### Finding a crystal with a chosen band gap among crystals that contain lead

The question here is which of 15 crystals that contain lead has a band gap of 2.8 eV, within 0.1 eV. The band gap is calculated one candidate at a time with PBE in Quantum ESPRESSO.

The following table lists the formation energy of each candidate, taken from earlier calculations.

<table>
<tr><th>candidate</th><th>formation energy (eV/atom)</th></tr>
<tr><td>VNi2Pb (Heusler)</td><td>0.2023</td></tr>
<tr><td>MgPb2F6 (P-3m1)</td><td>-2.6856</td></tr>
<tr><td>BaTi2PbO6 (Pmm2)</td><td>-2.7106</td></tr>
<tr><td>Pb6Te2SeS3 (P2/m)</td><td>-0.4726</td></tr>
<tr><td>SrPbO3 (Imma)</td><td>-1.7063</td></tr>
<tr><td>GaPb (I-4m2)</td><td>0.1695</td></tr>
<tr><td>ZrNb2Pb3O9 (Pm)</td><td>-2.1380</td></tr>
<tr><td>ScTaPb2O6 (Pmm2)</td><td>-2.3471</td></tr>
<tr><td>SiGe3Pb2 (P3m1)</td><td>0.2822</td></tr>
<tr><td>Zr2Pb2P3Cl3 (P-6m2)</td><td>-0.6585</td></tr>
<tr><td>Ca2Hf3PbO9 (P4/mmm)</td><td>-2.9980</td></tr>
<tr><td>CoAuPb4 (I422)</td><td>0.1491</td></tr>
<tr><td>GePbCl4 (R-3m)</td><td>-0.9218</td></tr>
<tr><td>Ti2SnPb3O9 (Pm)</td><td>-1.9997</td></tr>
<tr><td>CdRh2Pb3 (Fmm2)</td><td>-0.0838</td></tr>
</table>

Earlier results for crystals that contain lead show that those with a higher formation energy mostly have a smaller band gap. This guides the choice of the next candidate. The first candidate is BaTi2PbO6, and its band gap comes out as 2.2 eV. This is too low, so a crystal with a lower formation energy is next: Ca2Hf3PbO9, whose formation energy is -2.9980 eV/atom. It gives 2.8 eV. This crystal therefore meets the requirement, which completes the search.